The task in this entry is to find, among 8 films with (110) faces, one whose ionisation energy is 5.082 eV within 0.050 eV. Each candidate is calculated separately with PBEsol in VASP.

Earlier calculations give the following values of band gap for the candidates.

| candidate | crystal structure | film | band gap (eV) |
|---|---|---|---|
| LiAgTe(110) | half-Heusler | 9.2 Å | 1.2 |
| Si(110) | diamond | 3.8 Å, H-capped | 2.0 |
| LiI(110) | rock salt | 8.4 Å | 3.7 |
| Sn4PbSe5(110) | I4/mmm | 12.0 Å | 0.4 |
| Zn3Se2S(110) | – | 12 Å, S at the surface | 1.7 |
| GaInTl2Se4(110) | P2/m | 17.0 Å | 0.2 |
| InP(110) | zinc blende | 10.4 Å | 1.0 |
| Cd2TeSe(110) | – | 9 Å, Se at the surface | 1.2 |

I choose candidates with the help of earlier results for films with (110) faces: in these, the band gap and the ionisation energy mostly rise together, so a larger band gap points to a higher ionisation energy.

Beginning with LiI(110), I get 5.849 eV.

Since the result lies above the target, I choose a candidate with a smaller band gap. It is Si(110) (2.0 eV), and the result is 5.080 eV.

So Si(110) is the answer, with 5.080 eV, found in two runs.